We determine the strain along [0001] under uniaxial stress at which the band gap of WMoSe4 (P-6m2) reaches 1.04 eV within 0.01 eV, using G0W0@PBE calculations in VASP 6.6.1. Crystal structures were relaxed beforehand with PBE+D3(BJ). Calculations are available only at the following settings: -2.25, -1.5, -0.75 and 0 %.

The search starts at -0.75 %, giving 1.13 eV.
The result is above the target. A single run does not indicate the direction, so -1.5 % is tested next, giving 1.08 eV.
From a straight line through the last two runs, the target lies at about -2.10 %. The run at -2.25 %, the closest available setting, gives 1.04 eV.
This lies within the tolerance, and the search ends.